We're looking among 9 crystals of space group Imm2 that contain carbon for one with a Debye temperature of 988.76 K, give or take 20.00 K. Each candidate is calculated with PBEsol in VASP 6.6.1, one after the other.

Here's the mean atomic mass of each candidate, known before we start.

| candidate | mean atomic mass (u) |
|---|---|
| TaMoC2 | 75 |
| SiSnC2O8 | 25 |
| SiC | 20 |
| Hf4NbC3N2 | 87 |
| SiC3 | 16 |
| TaNbC2 | 74 |
| Si3C | 24 |
| Si4SnC5 | 29 |
| Ta2SeC | 113 |

For crystals of space group Imm2 that contain carbon, the mean atomic mass and the Debye temperature have mostly moved in opposite directions in earlier results: a higher mean atomic mass, a lower Debye temperature. That tells us where to look next. The first candidate is TaNbC2, which gives 507.15 K. The result is below the target, so we pick a crystal with a lower mean atomic mass, namely SiC at 20 u, and get 976.86 K. So this crystal is the match, and the search ends after two runs.